## Search over biaxial strain in the (001) plane for a given mean nearest-neighbour distance in Cs2AgBiBr6 (Fm-3m)

The aim is to find the biaxial strain in the (001) plane at which the mean nearest-neighbour distance of Cs2AgBiBr6 (Fm-3m) comes to 2.973 Å, within 0.003 Å, using PBEsol calculations in GPAW. Calculations can be carried out only at the following settings: -2.4, -1.6, -0.8 and 0 %.

A first run at 0 % yields 3.005 Å. At this stage the value is too high. Given that stretching a crystal usually moves its atoms apart, −0.8 % is the setting to try next, and it gives 2.987 Å. Next, a linear estimate through the last two runs gives about −1.42 %, so the run is made at −1.6 %, the nearest available. It gives 2.971 Å. That result lies within the tolerance, so the search stops here after three runs.